## Search over biaxial strain in the (001) plane for a prescribed density of NbCl3O (P4_2/mnm)

At which biaxial strain in the (001) plane does NbCl3O (P4_2/mnm) attain a density of 3.39 g/cm³, within a tolerance of 0.01 g/cm³? Calculations with r2SCAN+D3(BJ) in VASP 6.6.1 are used to answer this. Runs can be carried out at -3.6, -2.4, -1.2 and 0 % only.

A first calculation is carried out at −1.2 %. It gives 3.23 g/cm³. At this stage the result is too low. It is known that stretching a crystal usually lowers its density. The search therefore moves to −3.6 %, where the calculated value is 3.39 g/cm³. With 3.39 g/cm³ at −3.6 %, the target is reached, and no further runs are required.